Finding the thickness of a film with (10-10) faces that gives CuI (wurtzite) a set minimum direct gap

For CuI (wurtzite), the thickness of a film with (10-10) faces that gives a minimum direct gap of 1.579 eV, within 0.020 eV, is sought with PBEsol calculations in Quantum ESPRESSO. Available settings for runs: 3.6, 7.3, 10.9 and 14.5 Å, and none in between.

At 14.5 Å, the result is 1.419 eV. The first run sat at the edge of the settings and fell short. Only one side is left to try. 10.9 Å comes next and yields 1.498 eV. The last step went the right way but not far enough. At 3.6 Å, further on, the result is 1.799 eV. The results at 3.6 Å and 10.9 Å bracket the target. At 7.3 Å, between them, the result is 1.578 eV. That meets the target of 1.579 eV within tolerance. The search stops here, after four runs.